Determination of the pressure at which Zr2HfGeO8 (P-4m2) attains a specified lattice parameter a

The lattice parameter a of Zr2HfGeO8 (P-4m2) is to be brought to 3.493 Å, within 0.003 Å, by adjusting the pressure. Each run is a PBEsol calculation in VASP 6.6.1. Calculations are available at the following settings only: 0, 4, 8, 12 and 16 GPa.

Starting at 0 GPa, one obtains 3.513 Å. The value so far is too high. Since pressure usually shortens the lattice parameters, the next setting is 4 GPa, which gives 3.494 Å. This falls within the tolerance of the target, so the search ends.